We are looking for a crystal among 13 crystals of space group P3m1 that contain sulfur whose band gap is 0.821 eV, give or take 0.060 eV. Each candidate is calculated separately with PBE in ABINIT 10.8.3. The crystal structures had been relaxed with PBEsol before these calculations. We already know the mean atomic mass of all candidates. Here it is:

| candidate | mean atomic mass (u) |
|---|---|
| Hg2SeS | 128.05 |
| Cd3HgTe2SeS | 113.01 |
| Cd2SeS | 83.96 |
| Pb2SeS | 131.36 |
| Zn2SeS | 60.45 |
| CdZnS2 | 60.48 |
| Hg4TeSe2S | 140.00 |
| ZnCd5Se4S2 | 83.95 |
| TiMoSeS | 63.71 |
| Zn3CdS4 | 54.60 |
| Hg2TeS | 140.21 |
| Cd5HgS6 | 79.58 |
| Zn4S3O | 46.71 |

Earlier results for crystals of space group P3m1 that contain sulfur show that those with a higher mean atomic mass mostly have a smaller band gap. We use this to guide the choice.

We start with Hg4TeSe2S, which gives 0.000 eV.

That is too low, so we move to a crystal with a lower mean atomic mass: Cd2SeS, at 83.96 u. It gives 0.787 eV.

This is the crystal we were looking for, so the search stops here.